To find a crystal among 11 crystals that contain phosphorus whose longitudinal speed of sound equals 5.3 km/s within 0.1 km/s, we calculated the longitudinal speed of sound candidate by candidate using LDA in SIESTA.

As a guide to the search, the table below lists the mean atomic mass of each candidate, which is already known.

| candidate | mean atomic mass (u) |
|---|---|
| Zn2PI (P3m1) | 72 |
| NaLi5P2 (P3m1) | 15 |
| AlGaSbP (Pmm2) | 62 |
| Ir2P (antifluorite) | 138 |
| ZrCoP (half-Heusler) | 60 |
| In2BiP (P-4m2) | 117 |
| AlGaBiP (Pmm2) | 84 |
| Mg3P (Cu3Au type) | 26 |
| In2AsP (R3m) | 84 |
| Al3As2P (I-4m2) | 44 |
| AlIn2P3 (I-4m2) | 58 |

Since earlier results for crystals that contain phosphorus show that a lower longitudinal speed of sound is mostly found where the mean atomic mass is higher, the search was directed accordingly.

The first candidate, AlIn2P3, gives a longitudinal speed of sound of 5.5 km/s.

This is above the target, so we turned to a crystal with a higher mean atomic mass, namely AlGaSbP (62 u), which gives 5.3 km/s.

The crystal thus meets the target of 5.3 km/s within the tolerance and is the one the search was aimed at.